The question addressed here is at which biaxial strain in the (001) plane the volume per atom of BeSe (zinc blende) equals 16.603 Å³ to within 0.020 Å³. Calculations with PBEsol in VASP 6.6.1 are used to answer it. The available runs are restricted to the settings -2.25, -1.5, -0.75 and 0 %.

At 0 %, the first run yields 16.921 Å³.
The last value was too high. Because stretching a crystal usually gives it more volume, the search continued at −0.75 %, where the value is 16.770 Å³.
A straight line through the last two runs reaches the target at about −1.58 %. The nearest available setting is −1.5 %, which gives 16.616 Å³.
This lies within the tolerance, and the search is complete after three runs.

For reference, the complete sequence of runs is tabulated below.

```
strain (%),volume per atom (Å³)
0,16.921
-0.75,16.770
-1.5,16.616
```